Searching among crystals of three elements for a wanted maximum zone-centre phonon frequency without LO shift

In this part I wanted to find out which of 12 crystals of three elements has a maximum zone-centre phonon frequency without LO shift of 289.3 cm⁻¹, within 20.0 cm⁻¹. I calculated the maximum zone-centre phonon frequency without LO shift for one candidate at a time with MACE-MPA-0+D3(BJ) in MACE. The following table shows the mean nearest-neighbour distance of the candidates, as known from earlier calculations.

```
candidate          mean nearest-neighbour distance (Å)
Bi4Se3S3 (C2/m)                                   2.82
LiAgO (I4/mmm)                                    1.98
AgInTe2 (I-42d)                                   2.78
AlCuBr4 (C2/m)                                    2.52
ScInO3 (Pmn2_1)                                   2.15
Sn4Se5S3 (Cm)                                     2.64
MgH2O2 (P-3m1)                                    1.20
Ga2GeS (I-42d)                                    2.41
TaNb3Sb4 (Pmm2)                                   2.78
HfGeO4 (P2_12_12)                                 1.92
In2SeS (Pmn2_1)                                   2.60
Hf4SeS7 (P3m1)                                    2.54
```

Earlier results for crystals of three elements show that those with a larger mean nearest-neighbour distance mostly have a lower maximum zone-centre phonon frequency without LO shift. I used this to guide my choice.

The first candidate I calculated was Bi4Se3S3, and its maximum zone-centre phonon frequency without LO shift came out as 248.1 cm⁻¹. Because the result was too low, I looked for a smaller mean nearest-neighbour distance and chose AgInTe2 at 2.78 Å. I got 166.0 cm⁻¹. The result for AgInTe2 moved away from the target, against the rule of thumb, so the mean nearest-neighbour distance is clearly not all that matters. I continued the search anyway. Since the result was below the target, I moved to a smaller mean nearest-neighbour distance and tried Sn4Se5S3 (2.64 Å), which gave 284.9 cm⁻¹. This crystal is the one I was looking for, so the search ended there.